The aim is a band gap of 1.511 eV (within 0.080 eV) among 10 crystals of space group R3m. HSEsol calculations in VASP treat one candidate at a time. Crystal structures were relaxed beforehand with PBE. The mean atomic mass of each candidate is already known and listed below.

```
candidate	mean atomic mass (u)
SnPbBi2	185.97
Zn2TeSe	84.33
AlIn4P5	64.11
Cu3TeS3Cl	56.23
Mg2AsCl	39.75
Al5AsP4	33.37
Cd2TeSe	107.85
Hg2TeSe	151.94
TiGe2SnO6	40.78
Ga4BAs5	66.43
```

The choice of candidates relies on a trend from earlier results for crystals of space group R3m: a higher mean atomic mass mostly goes with a smaller band gap.

1. First in line is Ga4BAs5, with a band gap of 0.421 eV.
2. Since the value is too low, Al5AsP4 is tried next, having a lower mean atomic mass of 33.37 u. It yields 1.927 eV.
3. Next comes TiGe2SnO6, whose mean atomic mass of 40.78 u is closest to the linear estimate of 42.50 u. Its result is 2.493 eV.
4. With TiGe2SnO6, the rule of thumb based on mean atomic mass fails, and the result moves away from the target. The search continues. Since the value is too high, AlIn4P5 is tried next, having a higher mean atomic mass of 64.11 u. It yields 1.482 eV.

This identifies the crystal sought, which concludes the search.